This section determines the biaxial strain in the (001) plane that brings the minimum optical phonon frequency of BaAl4 (I4/mmm) to 63.8 cm⁻¹, to within 1.0 cm⁻¹, using r2SCAN as implemented in VASP. Calculations are available only at the settings -1.5, -0.75, 0, +0.75 and +1.5 %.

At -1.5 %, the first calculation yields 87.0 cm⁻¹. First run: extreme setting, value too high. Only the settings on one side remain, so 0 % comes next. Result: 73.9 cm⁻¹.

From the last two runs, a linear estimate puts the target at roughly +1.16 %. At +1.5 %, the nearest setting available, the result is 63.4 cm⁻¹. That result is within the tolerance, and the search is complete after three runs.